## Progress on matching a set effective electron mass among crystals of three elements

The question for this part of the work was which of 9 crystals of three elements reaches an effective electron mass of 0.345 mₑ, within 0.010 mₑ. We answered it with PBE calculations in PySCF, one candidate after another. The geometries entering these calculations come from an earlier relaxation with r2SCAN. Earlier calculations have already given the band gap for every candidate, and these values are collected in the following table.

```json
[
  {"candidate": "CsGeBr3", "structure": "cubic perovskite", "band gap (eV)": 0.65},
  {"candidate": "Cs2IBr", "structure": "P4/mmm", "band gap (eV)": 3.76},
  {"candidate": "Pb3SeS2", "structure": "I4/mmm", "band gap (eV)": 0.38},
  {"candidate": "Au3AsS3", "structure": "R3m", "band gap (eV)": 0.36},
  {"candidate": "CsLi3S2", "structure": "P-3m1", "band gap (eV)": 2.67},
  {"candidate": "AlBN2", "structure": "P-4m2", "band gap (eV)": 2.66},
  {"candidate": "Al3As2P", "structure": "P3m1", "band gap (eV)": 1.50},
  {"candidate": "CsSnBr3", "structure": "cubic perovskite", "band gap (eV)": 0.60},
  {"candidate": "AlGa2Sb3", "structure": "P3m1", "band gap (eV)": 0.31}
]
```

Within crystals of three elements, earlier results show the band gap and the effective electron mass rising together for the most part, with a larger band gap mostly meaning a larger effective electron mass, and this informed the order of the search.

The search opened with Au3AsS3, which gave 0.240 mₑ. The result was too low. We therefore chose a candidate with a larger band gap, Al3As2P with 1.50 eV, and obtained 0.349 mₑ. This is the crystal that was sought, so the search ended here after two runs.